**Search for the share of Si replaced by Ge at which Si3N4 (I-43d) reaches a target band gap**

The band gap of Si3N4 (I-43d) is to reach 2.22 eV, within 0.10 eV, by choice of the share of Si replaced by Ge. Runs use WC in GPAW. Geometries come from a prior relaxation with PBEsol. The settings open to calculation are 0, 16.7, 50, 83.3 and 100 %, and no others.

First run at 100 %: 1.90 eV. Run one, at the limit of the range, gave too low a value, which leaves the settings on one side. Of these, 50 % is next and yields 2.95 eV. A straight line through the last two runs reaches the target at about 85 %. The nearest available setting, 83.3 %, gives 2.26 eV. This is within the tolerance. The search is complete after three runs.